Target change in volume per atom among point defects in crystals that contain sulfur

The question is which of 13 point defects in crystals that contain sulfur reaches a change in volume per atom of -0.7 %, within 0.1 %. I compute the candidates one by one with PBE+D3(BJ) in GPAW. For each candidate, the distance to the site's neighbours is available from earlier calculations:

| candidate | crystal structure | defect | mean distance to neighbours (Å) |
|---|---|---|---|
| Nb2WMoS8 | P3m1 | 12.5% Ta | 2.447 |
| Hf2Se3S | P3m1 | Bi-doped, cell of 24 atoms | 2.987 |
| Ga4TeSe2S | P3m1 | 6.25% Sn | 2.657 |
| WMoSeS3 | P3m1 | 8.33% Cl | 2.518 |
| MoS2 | P6_3/mmc | I-doped, +1% biaxial strain in the (0001) plane, cell of 24 atoms | 2.787 |
| V2SeS3 | P3m1 | 16.7% Br | 2.505 |
| TaWSe3S | P3m1 | I-doped, cell of 24 atoms | 2.821 |
| SnS2 | P6_3mc | 25% As | 2.804 |
| W2Se3S | P3m1 | 16.7% Br | 2.706 |
| Ga2SeS | P-6m2 | Br-doped, cell of 32 atoms | 2.683 |
| Al4Se3S | P3m1 | 6.25% Sn | 2.645 |
| TiWTe2S2 | P-6m2 | 12.5% Cl | 2.422 |
| WMoTe2S2 | P3m1 | 25% P | 2.409 |

Among point defects in crystals that contain sulfur, those with a larger distance to the site's neighbours have mostly shown a larger change in volume per atom in earlier results. I relied on this when selecting candidates.

The first candidate is WMoSeS3 with 8.33% Cl, with a change in volume per atom of -0.2 %. Too high, so next comes Nb2WMoS8 with 12.5% Ta with a smaller distance to the site's neighbours of 2.447 Å, giving 0.0 %. Contrary to the rule of thumb, Nb2WMoS8 with 12.5% Ta took the value further from the target. The distance to the site's neighbours clearly does not decide everything, and I go on. To bring the value down, I pick WMoTe2S2 with 25% P, with a smaller distance to the site's neighbours (2.409 Å), and get -0.7 %. This is the crystal I was looking for.